Search over pressure for a target density in GeC (wurtzite)

The question here is at which pressure the density of GeC (wurtzite) reaches 6.00 g/cm³, within 0.01 g/cm³. We answer it with calculations using PBEsol in GPAW. Calculations are available only at the following settings: 0, 1.5, 3 and 4.5 GPa.

We start at 3 GPa, which gives 5.95 g/cm³.

At this point the result is too low. It is known that pressure raises the density. The search therefore continues with 4.5 GPa, and the value becomes 6.00 g/cm³.

The result lies within the tolerance, and no further runs are needed.